Which of 12 crystals that contain gallium has a maximum zone-centre phonon frequency without LO shift of 336.6 cm⁻¹, give or take 20.0 cm⁻¹? To answer this, we calculate the maximum zone-centre phonon frequency without LO shift of one candidate after another, using PBEsol in CP2K 2026.2. Before starting, we gather the bulk modulus of each candidate from earlier calculations in the following table.

<table>
<tr><th>candidate</th><th>structure</th><th>bulk modulus (GPa)</th></tr>
<tr><td>Ba2TaGaO6</td><td>Fm-3m</td><td>166</td></tr>
<tr><td>GaBAsP</td><td>R3m</td><td>100</td></tr>
<tr><td>Ba3GaO</td><td>Pm-3m</td><td>36</td></tr>
<tr><td>Al2GaInSe6</td><td>P-3m1</td><td>43</td></tr>
<tr><td>GaAlSb2</td><td>R3m</td><td>50</td></tr>
<tr><td>Ga2Pt</td><td>antifluorite</td><td>130</td></tr>
<tr><td>GaB2PN2</td><td>I-4m2</td><td>210</td></tr>
<tr><td>Ca3Ga</td><td>Fm-3m</td><td>25</td></tr>
<tr><td>Sr3GaO</td><td>Pm-3m</td><td>41</td></tr>
<tr><td>Ba2NbGaO6</td><td>P4/mmm</td><td>155</td></tr>
<tr><td>TiGaNi2</td><td>Heusler</td><td>188</td></tr>
<tr><td>Sr3Ga</td><td>Fm-3m</td><td>17</td></tr>
</table>

Earlier results for crystals that contain gallium show that those with a higher bulk modulus mostly have a higher maximum zone-centre phonon frequency without LO shift, and we use this to guide the choice of candidates.

We start with GaB2PN2, whose maximum zone-centre phonon frequency without LO shift comes out as 923.3 cm⁻¹. Since we are above the target, the next candidate should have a lower bulk modulus. We choose GaAlSb2, whose bulk modulus is 50 GPa, and get 310.7 cm⁻¹. Since we are below the target, the next candidate should have a higher bulk modulus. We choose GaBAsP, whose bulk modulus is 100 GPa, and get 712.5 cm⁻¹. The results collected so far, read together with the rule behind the search, place the bulk modulus of the wanted crystal between 50 GPa and 100 GPa. Since no candidate that remains untried has a bulk modulus in that interval, the search stops here. The nearest value came from GaAlSb2, which gave 310.7 cm⁻¹.